**Finding the biaxial strain in the (010) plane that gives AlIn2Cu3O6 (C2/m) the wanted band gap**

My target is a band gap of 0.50 eV for AlIn2Cu3O6 (C2/m), with a tolerance of 0.03 eV. I vary the biaxial strain in the (010) plane and calculate each setting with PBEsol in GPAW 26.7.0. I can only run calculations at the following settings: 0, +1.5, +3 and +4.5 %.

My first calculation was at 0 %. The result is 0.77 eV. Since the first value, taken at one end of the available settings, was too high, the remaining candidates all lie on a single side. Next comes +1.5 %, and it gives 0.60 eV.

From a straight line through the two most recent points, the target should be near +2.4 %. Running at +3 %, the closest available setting, gives 0.43 eV. Neither +1.5 % nor +3 % gives a result within the tolerance, although they are neighbouring settings and the target of 0.50 eV lies between their results. The nearest I can get is +3 %, with 0.43 eV. By a straight line between the two results, the target would be reached at about +2.4 %.